Which of 8 crystals of space group P2_1/m has a minimum direct gap of 1.346 eV, within 0.100 eV? The minimum direct gap is calculated with r2SCAN+D3(BJ) in GPAW, one candidate at a time.

The volume per atom of each candidate is known from earlier calculations and is listed below.

| candidate | volume per atom (Å³) |
|---|---|
| P4S5 | 22.7 |
| ScHO2 | 8.9 |
| Mo2SeS3 | 18.5 |
| PbH9C3I | 12.9 |
| Sn2SeS3 | 23.8 |
| SnSeS | 24.6 |
| SnH9C3I | 13.1 |
| HfS3 | 20.4 |

Among crystals of space group P2_1/m, a larger volume per atom has mostly gone with a smaller minimum direct gap in earlier results, and the search uses this as a guide.

First comes P4S5. Its minimum direct gap is 2.508 eV. The result is too high. A crystal with a larger volume per atom follows, SnSeS at 24.6 Å³, and gives 1.315 eV. This crystal meets the target of 1.346 eV within the tolerance and is the one that was looked for.